### Dependence of the minimum direct gap of TiSi2C3 (P3m1) on biaxial strain in the (0001) plane

The aim is to find the biaxial strain in the (0001) plane at which the minimum direct gap of TiSi2C3 (P3m1) reaches 1.201 eV, within 0.008 eV. This is determined with WC calculations in FLEUR MaX-R8.1. All structures used here had previously been relaxed with PBEsol. Runs are available at -1.5, -0.75, 0, +0.75 and +1.5 % and at no intermediate or further settings.

The run at −1.5 % is the first and gives 1.162 eV. The first run used a setting at one end of the available range, and the result was too low. Only settings on one side are therefore left, and −0.75 % was run next. It gave 1.197 eV. This meets the target within the tolerance. The search stops here, with two runs made in total.